Screening crystals that contain cadmium for a given minimum direct gap

Using G0W0@PBE in ABINIT 10.8.3, the minimum direct gap is calculated for candidates from a set of 12 crystals that contain cadmium, one after another, until one reaches 1.97 eV within 0.20 eV. All structures had first been relaxed using PBEsol, and these calculations start from the relaxed geometries. The table lists each candidate together with its mean atomic mass, which is already known.

| candidate | mean atomic mass (u) |
|---|---|
| ZnCdF4 (Cmmm) | 42.30 |
| CsCdCl3 (cubic perovskite) | 70.33 |
| KCdF3 (cubic perovskite) | 41.70 |
| Zn2CdSe2S (P3m1) | 72.20 |
| MgCdTe2 (P-4m2) | 97.98 |
| CsCdF3 (cubic perovskite) | 60.46 |
| ZnCdTeSe (P3m1) | 96.09 |
| MgCd2S3 (P3m1) | 57.55 |
| CdSe (wurtzite) | 95.69 |
| Cd3SeS2 (P3m1) | 80.05 |
| MgCdSeS (P3m1) | 61.94 |
| CdS (rock salt) | 72.23 |

In earlier results for crystals that contain cadmium, those with a higher mean atomic mass mostly had a smaller minimum direct gap. The search relies on this trend when choosing candidates. The calculation for MgCdSeS, the first candidate, gives 2.99 eV. The value exceeds the target. The next choice is Zn2CdSe2S, which has a higher mean atomic mass of 72.20 u, and the calculation gives 1.95 eV. This is close enough to the target of 1.97 eV, and the search among the crystals ends here.